This search goes through 13 point defects in crystals that contain zirconium to find one with a change in volume per atom of -3.79 %, within 0.10 %. The change in volume per atom is calculated with r2SCAN+D3(BJ) in VASP, one candidate at a time.

From earlier calculations we already know the distance to the site's neighbours of each candidate. The table lists them.

```
candidate  crystal structure                      defect  mean distance to neighbours (Å)
ZrPtSe2S2               P3m1  Br-doped, cell of 24 atoms                           2.7948
ZrSnS4                  P3m1  In-doped, cell of 24 atoms                           2.6109
Zr3Te2                I4/mmm   I-doped, cell of 25 atoms                           3.0029
Zr2TeSe2S               P3m1  Bi-doped, cell of 36 atoms                           2.9755
Zr2HfS6                P-3m1  Ti-doped, cell of 36 atoms                           2.4677
Zr3Se4S2               P-3m1  As-doped, cell of 36 atoms                           2.6588
ZrVSe2S2               P-3m1   N-doped, cell of 24 atoms                           2.0566
ZrSnSe4                P-3m1  Ti-doped, cell of 24 atoms                           2.6042
ZrHfSe2S2              P-3m1  Cl-doped, cell of 24 atoms                           2.6491
ZrSe3                 P2_1/m                    12.5% La                           3.0194
ZrSnSe2S2               P3m1                    12.5% Cl                           2.6965
ZrTiSe4                 P2/m  Bi-doped, cell of 24 atoms                           2.9446
ZrSnTe4                P-3m1  Bi-doped, cell of 24 atoms                           3.0509
```

Since earlier results for point defects in crystals that contain zirconium show that a larger distance to the site's neighbours mostly comes with a larger change in volume per atom, the distance to the site's neighbours gives us a hint about where to look.

The first candidate is ZrSe3 with 12.5% La, and its change in volume per atom comes out as 3.17 %.

That is too high, so next is a crystal with a smaller distance to the site's neighbours: N-doped ZrVSe2S2, at 2.0566 Å. It gives -3.81 %.

This crystal matches the target, which ends the search after two runs.